Ba2TiSnO6 (P4/mmm): the strain along [001] under uniaxial stress required for a given density

For Ba2TiSnO6 (P4/mmm), the strain along [001] under uniaxial stress was sought at which the density equals 6.403 g/cm³, within 0.006 g/cm³. The answer was obtained from PBE calculations in the unnamed code. Calculations are restricted to the settings -1.2, 0, +1.2 and +2.4 %, and no others can be run.

The first run, at 0 %, gave 6.476 g/cm³. It is known that stretching a crystal usually lowers its density. With the current value too high, the search was therefore moved to +1.2 %, where 6.438 g/cm³ was found. From a straight line through the last two runs, the target is expected at about +2.3 %. The closest available setting is +2.4 %, and it gave 6.399 g/cm³. This agrees with the target of 6.403 g/cm³ within the tolerance. In total, three runs were made.